Sought is the biaxial strain in the (001) plane at which CuPd3 (Cmmm) has a strain normal to the plane of −1.5 % (within 0.2 %). Calculations with PET-OMAD-S in UPET 0.3.1 are used for this. Only the settings -1.6, -0.8, +0.8 and +1.6 % can be used for the runs.

The first run is made at −0.8 %, and 0.8 % is obtained. Because a crystal that is stretched in a plane usually gets thinner across it, a value that is too high indicates on which side the next setting should lie. The setting +0.8 % was taken and yielded −0.8 %. The linear estimate from the last two runs is about +1.50 %. At +1.6 %, the closest setting available, −1.4 % is obtained. Since the tolerance is satisfied, the search stops at this point, after three runs.